**A crystal with the wanted density among crystals of space group P6_3/mmc**

The task is to find, among 9 crystals of space group P6_3/mmc, one with a density of 6.54 g/cm³ within 0.10 g/cm³. The density is calculated with LDA in SIESTA 5.4.2, candidate by candidate. Known mean atomic masses of the candidates:

| candidate | mean atomic mass (u) |
|---|---|
| ScInS3 | 51.19 |
| YAuO2 | 79.47 |
| CaInAs | 76.61 |
| Ti2In | 70.18 |
| Na3Sb | 47.68 |
| SnCN2 | 39.68 |
| PbTe | 167.40 |
| Ti3In | 64.61 |
| LiSiPb | 80.74 |

The choice is guided by earlier results for crystals of space group P6_3/mmc: there, a higher mean atomic mass mostly means a higher density. Starting with ScInS3, we obtain a density of 3.85 g/cm³. Too low. We move to a higher mean atomic mass and take LiSiPb (80.74 u), which gives 6.56 g/cm³. This crystal is therefore the one looked for. Search complete after two runs.